Among 11 films with (0001) faces, one with an electron affinity of 2.5 eV (tolerance 0.1 eV) is sought. Each candidate is calculated in turn at the HSE06@PBE level in GPAW 26.7.0. The input structures were relaxed with LDA prior to this work.

Values of band gap for each candidate, from earlier calculations, are listed below.

| candidate | crystal structure | film | band gap (eV) |
|---|---|---|---|
| MgSnO3(0001) | R-3 | 18.6 Å | 4.74 |
| MgCd2Sn3O9(0001) | – | 15 Å, Mg at the surface | 3.30 |
| In2O3(0001) | R-3c | 9.6 Å | 2.99 |
| CdSnO3(0001) | – | 15 Å, Cd at the surface | 3.11 |
| Al3InO6(0001) | – | 9 Å, In at the surface | 3.52 |
| Ge3N4(0001) | P6_3/m | 7.7 Å | 2.03 |
| Si15Sb2N18(0001) | – | 7 Å, Sb at the surface | 2.35 |
| ZnCd2Sn3O9(0001) | – | 15 Å, Zn at the surface | 3.22 |
| GaInO3(0001) | R-3 | 18.6 Å | 3.47 |
| SrCd2Sn3O9(0001) | – | 15 Å, Sr at the surface | 3.23 |
| Al2O3(0001) | R-3c | 10.8 Å | 6.39 |

In earlier results for films with (0001) faces, band gap and electron affinity mostly change in opposite directions. Candidates are chosen accordingly. Starting with ZnCd2Sn3O9(0001), the result is 5.0 eV. Since the value is above the target, MgSnO3(0001) is chosen next for its larger band gap of 4.74 eV. It yields 2.5 eV. With this result the target of 2.5 eV is met. This is the crystal sought.